To determine which of 11 films that contain oxygen has an electron affinity of 3.96 eV (tolerance 0.09 eV), successive PBEsol calculations were performed in VASP, one candidate at a time. For reference, the previously calculated band gap of each candidate is given in the table.

\begin{tabular}{lrrr}
\hline
candidate & crystal structure & film & band gap (eV) \\
\hline
Si2Ge2AsN3O2(100) & – & 10 Å, As at the surface & 1.4 \\
HfWN2O2(010) & Pc & 15.1 Å & 1.6 \\
V2O5(010) & Pmmn & 11.6 Å & 1.2 \\
HfSO(001) & P2\_13 & 8.5 Å & 2.1 \\
AlIn2Cu3O6(100) & C2/m & 5.1 Å & 1.1 \\
Al2O3(11-20) & R3m & 7.5 Å & 3.2 \\
NbGaO4(100) & C2/m & 6.0 Å & 3.6 \\
ScZnInO4(11-20) & R3m & 3.4 Å & 2.4 \\
Sc2BiBrO4(101) & – & 7 Å, O at the surface & 2.8 \\
ZrGeO4(101) & I4\_1/a & 13.3 Å & 3.4 \\
GaAgO2(11-20) & R-3m & 6.0 Å & 0.9 \\
\hline
\end{tabular}

In previous work on films that contain oxygen, crystals with a larger band gap were found for the most part to have a smaller electron affinity. This observation informed the order in which candidates were examined. The first candidate, V2O5(010), gave an electron affinity of 5.46 eV. Since the value was too high, Sc2BiBrO4(101) was calculated next, its band gap of 2.8 eV being larger. The result was 2.61 eV. Joining the last two results by a straight line gives a band gap of approximately 2.0 eV for the target. The candidate nearest to this, HfSO(001) (2.1 eV), returned 3.00 eV. The result lies below the target. The next candidate, Si2Ge2AsN3O2(100), has a smaller band gap (1.4 eV) and gave 3.89 eV. As the value lies within the tolerance, this is the crystal sought, found after four runs.